Target: a mean nearest-neighbour distance of 2.4515 Å for CoCu2 (I4/mmm), within 0.0009 Å. The biaxial strain in the (110) plane is varied. Runs use PBEsol in VASP. Runs are available only at -1, 0, +1 and +2 %.

The first run is at +2 %. It gives 2.4400 Å. The first run used the setting at the end of the range, and its value was too low. Only settings on one side remain. The next run uses 0 % and gives 2.4518 Å. This is within the tolerance. The search ends. Exactly 2.4515 Å would lie at about +0.05 %, interpolated between runs.